## Finding the biaxial strain in the (0001) plane that gives MgWN2 (P6_3/mmc) a chosen density

Here we search for the biaxial strain in the (0001) plane that gives MgWN2 (P6_3/mmc) a density of 10.28 g/cm³, to within 0.03 g/cm³. The calculations are done with r2SCAN, using VASP 6.6.1. The settings available to us are limited to -1, 0, +1 and +2 %, so the search has to stay within these values.

To start, we run the calculation at 0 %. It gives 10.10 g/cm³. Let us use what we know from physics. The current value is too low, and stretching a crystal usually lowers its density. That points us toward -1 %, and the calculation gives 10.27 g/cm³. We have reached 10.28 g/cm³ within the tolerance, and the search ends here.